For Ti2AlCuO6 (R3), I'm looking for the strain along [1-100] under uniaxial stress that gives a band gap of 1.090 eV ± 0.005 eV, using r2SCAN in the unnamed plane-wave code. The settings we could run are -3, -2, -1 and 0 %. Nothing in between was computed.

The first calculation, at 0 %, gives 1.121 eV. First run: an extreme setting, and the value is too high. There is nothing further out in that direction, so the search moves the other way. −2 % gives 1.060 eV.

A straight line through the last two runs reaches the target at about −1.0 %. The nearest available setting is −1 %, which gives 1.090 eV. That is within the tolerance, so the search stops here.